# Setting the density of Ta2Nb2SbAs4P3 (Cm) by varying the biaxial strain in the (010) plane

At which biaxial strain in the (010) plane does the density of Ta2Nb2SbAs4P3 (Cm) reach 8.24 g/cm³, within 0.01 g/cm³? Runs with SevenNet-l3i5 in SevenNet 0.13.0 answer this. Only the settings -1.5, -1, -0.5 and 0 % are available for calculation, and no values in between can be run.

Starting at 0 %, the result is 8.16 g/cm³. It is known that stretching a crystal usually lowers its density. Because the current value is too low, the next run used −0.5 % and obtained 8.20 g/cm³. The last two runs, joined by a straight line, point to about −1.00 %. At −1 %, the nearest available setting, the result is 8.24 g/cm³. That result is within the tolerance, and the search stops after three runs.